# Search over biaxial strain in its plane for a set ionisation energy of BiSbSe3 (single layer)

At what biaxial strain in its plane does the ionisation energy of BiSbSe3 (single layer) reach 6.211 eV, within 0.009 eV? To be settled by PBE0@PBE calculations in GPAW 26.7.0. These calculations use geometries relaxed earlier with PBEsol. Calculations are limited to the settings 0, +1.2, +2.4 and +4.8 %.

The first calculation, at 0 %, comes out at 6.104 eV. A value below the target at the end of the range leaves only one direction open. The run with +1.2 % comes next and gives 6.173 eV. From a linear estimate the target lies at about +1.9 %. The run at +2.4 %, as near as is available, gives 6.216 eV. That meets the target of 6.211 eV within tolerance. No further runs needed.

All runs described above are listed below in the order in which they were made.

| strain (%) | ionisation energy (eV) |
|---|---|
| 0 | 6.104 |
| 1.2 | 6.173 |
| 2.4 | 6.216 |